For ZnPbS2 (R-3m) I look for the pressure that brings the lattice parameter a to 3.8105 Å, give or take 0.0050 Å, using PBEsol in CP2K 2026.2. My calculations are restricted to 0, 2, 4 and 6 GPa, so the answer has to come from those runs.

First run at 0 GPa: 3.8486 Å. The value so far is too high. Since pressure usually shortens the lattice parameters, I moved to 4 GPa, which gives 3.7801 Å.

A straight line through the last two runs reaches the target at about 2.2 GPa. The nearest available setting is 2 GPa, which gives 3.8121 Å. Close enough to 3.8105 Å. I stop the search after three runs.

The table below gives every run in the order it was made.

```
pressure (GPa)   a (Å)
0               3.8486
4               3.7801
2               3.8121
```